Ba2ZrHfO6 (Fm-3m): finding the biaxial strain in the (001) plane that gives a wanted strain normal to the plane

The question is which biaxial strain in the (001) plane gives Ba2ZrHfO6 (Fm-3m) a strain normal to the plane of -0.401 %, within 0.050 %. It was answered by calculations with PET-OMat-S in UPET 0.3.1. Bear in mind that we can only look at -1, -0.5, +0.5 and +1 %, since those are the settings for which runs can be done here.

Starting from +1 %, the first result is -0.538 %.

The value so far is too low. Since a crystal that is stretched in a plane usually gets thinner across it, the next setting to try is -0.5 %, which gives 0.282 %.

The results at -0.5 % and +1 % fall on either side of the target. A run at +0.5 %, in between, gives -0.276 %.

No setting reaches the target within the tolerance. The target of -0.401 % lies between the results for +0.5 % and +1 %, which are neighbours, but neither is close enough. The nearer one is +0.5 %, with -0.276 %. A straight line between the two results would hit the target at about +0.74 %.